## Finding the biaxial strain in the (11-20) plane at which Al2BiP (R3m) reaches the wanted volume per atom

I wanted to find the biaxial strain in the (11-20) plane at which Al2BiP (R3m) has a volume per atom of 27.01 Å³ (tolerance 0.04 Å³), so I ran VASP with PBE at several settings. Any run I do has to be at one of -0.75, 0, +0.75 and +1.5 %, as no other settings are possible.

I started at +0.75 % and got 26.71 Å³.

The value so far was too low. Since stretching a crystal usually gives it more volume, I knew which side to go to, and the next run at +1.5 % gave 26.99 Å³.

This meets the target of 27.01 Å³ within the tolerance, and I ended the search after two runs.